Calculations with MS2 in VASP are used to determine the biaxial strain in the (10-10) plane at which CdCO3 (R-3c) attains a band gap of 3.155 eV, to within 0.004 eV. Before these calculations were made, the structures had been relaxed with a different method, r2SCAN. At our disposal are runs at the settings -1.5, -0.75, 0, +0.75 and +1.5 % and at no others, and it is within this set that the answer has to be found.

At +0.75 %, the starting point, the result is 3.081 eV.

This is too low, and since a single run does not show which way to go, a second run is made at 0 %. It gives 3.142 eV.

The direction was right but the step too small, so the next run is made further on, at −0.75 %, and gives 3.164 eV.

Between −0.75 % and 0 % there is no further setting to try, and neither of them brings the result within the tolerance of the target. The closest approach is that of −0.75 %, which gives 3.164 eV. If the result varied linearly between the two, it would reach 3.155 eV at about −0.44 %.